The minimum direct gap of Li3Sb (P6_3/mmc) depends on the biaxial strain in the (0001) plane. The setting at which it reaches 1.78 eV, within 0.01 eV, is located here by calculations with PBEsol in VASP. Only the settings 0, +1.2, +2.4 and +3.6 % are accessible to calculation.

The search begins at +3.6 %, where the value obtained is 1.72 eV.

The search began at a setting at the edge of the range, where the value proved too low. This leaves settings on a single side, of which +2.4 % comes next. Its result is 1.79 eV. It agrees with the target of 1.78 eV within the tolerance, which concludes the search.